You wanted to know at which strain along [0001] under uniaxial stress Cd5TeS4 (R3m) has a mean nearest-neighbour distance of 2.592 Å, to within 0.001 Å. I ran SevenNet-0 in SevenNet 0.13.0 at several settings to find out. For the setting itself, the options are limited to -1.5, -0.75, 0, +0.75 and +1.5 %.

The run at 0 % came first, with 2.596 Å. With the current value too high, and given that stretching a crystal usually moves its atoms apart, the sensible next step was -1.5 %. It produced 2.589 Å. The last two runs, joined by a straight line, point to roughly -0.86 %. I used -0.75 %, the closest available, and it gave 2.592 Å. This lands close enough to the target of 2.592 Å, and the search ended after three runs.